Pressure required for a target birefringence in ZrHfO4 (P-4m2)

The aim is to find the pressure at which the birefringence of ZrHfO4 (P-4m2) reaches -0.0966, within 0.0020. This is determined from PBEsol calculations in VASP 6.6.1. Results can be obtained for 0, 2.5, 5 and 10 GPa, and for no setting in between or beyond.

Starting at 0 GPa, the result is -0.1152. Starting from an extreme setting gave a value that is too low. That leaves settings on one side only, and the next run, with 5 GPa, gives -0.0972. This meets the target: at 5 GPa, the result is -0.0972, after two runs in total.